Biaxial strain in its plane required for a target minimum direct gap in BiSbTeSe2 (single layer)

The question is which biaxial strain in its plane brings the minimum direct gap of BiSbTeSe2 (single layer) to 1.029 eV, within 0.006 eV. Calculations with LDA in CP2K answer it. Runs are available only at 0, +0.75, +1.5 and +2.25 %.

The search begins at 0 %, with a result of 1.110 eV. Run one sat at the edge of the available settings and came out too high. With one side left to search, +1.5 % is next. Result: 1.045 eV.

Not far enough yet. Continuing in the same direction to +2.25 %: 1.015 eV. Result: no suitable setting. The target, 1.029 eV, is bracketed by +1.5 % and +2.25 %, which are adjacent among the available settings. Neither is within tolerance. The nearest value, 1.015 eV, comes from +2.25 %. Interpolating linearly gives about +1.90 %.